### Finding the biaxial strain in the (001) plane that gives AlTlNi6N2 (P4/mmm) a chosen density

At which biaxial strain in the (001) plane does the density of AlTlNi6N2 (P4/mmm) reach 9.246 g/cm³, to within 0.010 g/cm³? Calculations with PBEsol in VASP are used to find out. The choice of settings is limited to 0, +0.75, +1.5 and +2.25 %, and no further values can be calculated.

We begin at 0 %, which gives 9.322 g/cm³. The value so far is too high. Since stretching a crystal usually lowers its density, the next setting to try is +0.75 %, which gives 9.253 g/cm³. This is within the tolerance of the target, and the search is complete.